Dependence of the change in volume per atom of Li2MnO3 (C2/m) on pressure

This section determines the pressure at which the change in volume per atom of Li2MnO3 (C2/m) equals −3.080 % to within 0.400 %, using LDA calculations in VASP. Runs can be performed at 3, 6, 9 and 12 GPa and at no other settings.

At 9 GPa, the first calculation yields −5.832 %.

The first result lies below the target, but the direction in which to proceed cannot be inferred from one run. At 6 GPa, the value is −4.088 %.

A straight line through the last two runs reaches the target at about 4.3 GPa. The nearest available setting, 3 GPa, gives −2.154 %.

Neither 3 GPa nor 6 GPa gives a result within the tolerance, although they are neighbouring settings and the target, −3.080 %, lies between their results. The closest result is −2.154 %, for 3 GPa. A linear estimate places the target at about 4.4 GPa.

All runs discussed in this section are summarised in the table below, in the order of execution.

| pressure (GPa) | change in volume (%) |
|---|---|
| 9 | −5.832 |
| 6 | −4.088 |
| 3 | −2.154 |